Finding the pressure at which ZrPtGe (half-Heusler) reaches a target mean nearest-neighbour distance

We look for the pressure that brings the mean nearest-neighbour distance of ZrPtGe (half-Heusler) to 2.642 Å (tolerance 0.001 Å), using SCAN in VASP 6.6.1. Runs are possible only at 0, 2, 4 and 6 GPa.

The first try uses 0 GPa and yields 2.652 Å.

The value so far is too high. Since pressure usually brings the atoms closer together, the next run uses 4 GPa. It gives 2.632 Å.

The linear estimate from the last two runs is about 2.0 GPa. We run at 2 GPa, the closest available setting, and get 2.642 Å.

That is within the tolerance. The search ends after three runs.